## Li2TaNbO6 (R-3): finding the pressure that gives the wanted mean nearest-neighbour distance

The task: find the pressure at which Li2TaNbO6 (R-3) has a mean nearest-neighbour distance of 1.9962 Å, within 0.0030 Å. We use SevenNet-0 in SevenNet 0.13.0 for each run. The calculations can be done at 0, 2, 4, 6 and 8 GPa. No other settings are available.

The first try is at 0 GPa, and it gives 2.0058 Å.

With the value too high, we look to what we know: pressure usually brings the atoms closer together. This points to 2 GPa, which gives 1.9968 Å. At 2 GPa, the value is 1.9968 Å. That meets the target of 1.9962 Å. It took two runs.